A search among crystals that contain zinc for a specified band gap

Among 10 crystals that contain zinc, a crystal with a band gap of 1.4 eV, within 0.2 eV, is sought. The candidates are calculated individually with HSE06 in VASP. All calculations start from geometries previously relaxed with PBE.

For all candidates, the mean atomic mass is available in advance, as follows.

| candidate | mean atomic mass (u) |
|---|---|
| ZnCdSeS (R3m) | 72.21 |
| Zn2SeS (Ima2) | 60.45 |
| Zn3CdSeS3 (Amm2) | 60.46 |
| Mg3ZnO4 (C2/c) | 25.29 |
| Zn4S3O (P-43m) | 46.71 |
| ZnCdO2 (P-4m2) | 52.45 |
| Cu2ZnSnSe4 (I-42m) | 78.38 |
| Zn3CdO4 (P-43m) | 46.57 |
| Sr2ZnWO6 (P2_1/c) | 52.05 |
| Zn3HgO4 (P3m1) | 57.59 |

Previous calculations on crystals that contain zinc show that a smaller band gap is mostly found together with a higher mean atomic mass. The next candidate is chosen with this in mind.

The search starts with Zn3CdO4, and the result is 1.8 eV. Being too high, the last result points to a higher mean atomic mass. Sr2ZnWO6, with 52.05 u, is calculated next and gives 4.6 eV. The result for Sr2ZnWO6 moved away from the target, contrary to the rule of thumb, so mean atomic mass is not all that matters. The search continues. Since the value exceeds the target, the next candidate has a higher mean atomic mass. This is Cu2ZnSnSe4 (78.38 u), which yields 0.5 eV. From the last two results, a straight line indicates a mean atomic mass of roughly 72.60 u. ZnCdSeS, whose mean atomic mass of 72.21 u is nearest among those left, gives 1.6 eV. This is the crystal that was sought, and the search ends here.